Searching among crystals that contain hafnium for a target density of states near the Fermi level

The task is to find, among 8 crystals that contain hafnium, a crystal with a density of states near the Fermi level of 0.47 states/eV per atom, within 0.01 states/eV per atom. Candidates are calculated one after another with LDA+SOC in GPAW. Structural relaxation was carried out beforehand, with PBE+D3(BJ). Each candidate's mean atomic mass is available beforehand and is shown in the table.

```
candidate          mean atomic mass (u)
HfPtTe4 (P2/m)                      147
HfWSe2S2 (P3m1)                      97
HfTeS (P3m1)                        113
HfTe2 (CdI2 type)                   145
HfPtSe3S (P3m1)                     107
HfTeSe (P-6m2)                      128
HfSiTe (P4/nmm)                     111
HfTeSe (P3m1)                       128
```

In earlier results for crystals that contain hafnium, the mean atomic mass and the density of states near the Fermi level mostly rise together: a higher mean atomic mass goes with a higher density of states near the Fermi level. This is used to select the next candidate.

1. The calculation for HfTeS, the first candidate, yields 0.25 states/eV per atom.
2. Too low. We move to a higher mean atomic mass and take HfPtTe4, whose mean atomic mass is 147 u. The result is 0.47 states/eV per atom.

This crystal is therefore the one that was sought, and the search ends here.